# Selecting among crystals that contain selenium by volume per atom

Task: find which of 14 crystals that contain selenium has a volume per atom of 44.699 Å³, within 0.500 Å³. Volume per atom is calculated one candidate at a time with MACE-MPA-0 in MACE 0.3.16.

Mean atomic mass is already known for each candidate:

| candidate | mean atomic mass (u) |
|---|---|
| Ge2Bi2Se5 (Cm) | 106.5 |
| Ta4FeTe4Se4 (F-43m) | 123.5 |
| Cu4TeSe5 (I4/m) | 77.7 |
| Mg3ZnSe4 (P-6m2) | 56.8 |
| Gd2SeO2 (P-3m1) | 85.1 |
| Sn4Se3S5 (R3m) | 72.7 |
| Pb2TeSe (P-4m2) | 155.2 |
| ZnAlSeN (R3m) | 46.3 |
| NiSe (NiAs type) | 68.8 |
| ZnHgSeS (P3m1) | 94.3 |
| ZrSiSe (P4/nmm) | 66.1 |
| La4Se3O3 (P2/m) | 84.1 |
| HgPbSeS (Pmm2) | 129.7 |
| Mg2SeS (R3m) | 39.9 |

The choice is guided by earlier results for crystals that contain selenium: where the mean atomic mass is higher, the volume per atom is mostly larger as well. The search starts with ZnAlSeN: volume per atom is 15.707 Å³. The result is below target. Next is Pb2TeSe, with a higher mean atomic mass of 155.2 u, giving 44.391 Å³. The result lies within the tolerance, so the search stops at this crystal.